**Search for the share of Na replaced by K at which Na6MnCl8 (Fm-3m) reaches a given density**

The search looks for the share of Na replaced by K that brings the density of Na6MnCl8 (Fm-3m) to 1.953 g/cm³ within 0.003 g/cm³, using PET-OMat-S calculations in UPET. Runs are possible only at 0, 33.3, 66.7, 83.3 and 100 %.

Run 1 at 66.7 %: 1.963 g/cm³. The value is too high. With only one run the direction is unknown, so the next run probes 0 % and gives 2.177 g/cm³. Wrong direction. Switching to the other side, the run at 83.3 % gives 1.955 g/cm³. The result lies within the tolerance of the target, and the search stops after three runs.